## Band gap of InAgO2 (R-3m) as a function of pressure

Task: find the pressure at which InAgO2 (R-3m) has a band gap of 0.34 eV, give or take 0.01 eV. Each run uses LDA in Quantum ESPRESSO. Before these calculations, each crystal structure had been relaxed with PBEsol. Only a fixed set of settings is allowed: 0, 5, 10 and 20 GPa.

Run one, at 0 GPa, returns 0.25 eV. The first setting was the outermost one available. Its value was too low. So the remaining choices all lie on one side. We try 5 GPa next and obtain 0.33 eV. That is close enough to 0.34 eV. The search stops after two runs.